To find which of 9 films that contain nitrogen has an ionisation energy of 3.76 eV within 0.07 eV, I calculated the candidates one by one with revTPSS in VASP. All calculations used structures that had previously been relaxed with PBE. Each candidate's band gap was already available from earlier calculations. I list them here.

| candidate | crystal structure | film | band gap (eV) |
|---|---|---|---|
| ScGaN2(010) | Pmmn | 4.5 Å | 1.88 |
| YSc2In2N5(110) | I4mm | 9.4 Å | 0.41 |
| AlN(11-20) | – | 8 Å, Al at the surface | 2.80 |
| YSc4N5(010) | Immm | 4.6 Å | 0.53 |
| AlIn2N3(100) | – | 10 Å, In at the surface | 0.81 |
| BN(110) | zinc blende | 5.1 Å | 2.66 |
| Li2SnN2(10-11) | P-3m1 | 10.1 Å | 1.26 |
| AlInSbN3(100) | – | 10 Å, Sb at the surface | 1.87 |
| Sc2GaN3(10-10) | P-3m1 | 8.2 Å | 0.82 |

Earlier results for films that contain nitrogen show that those with a larger band gap mostly have a higher ionisation energy. I used this to guide the choice of the next candidate.

For the first candidate, AlIn2N3(100), the calculation gives 5.14 eV. Since the result exceeds the target, the next candidate has a smaller band gap. I took YSc2In2N5(110) (0.41 eV) and obtained 3.79 eV. The search therefore ends here, with this crystal as the one sought.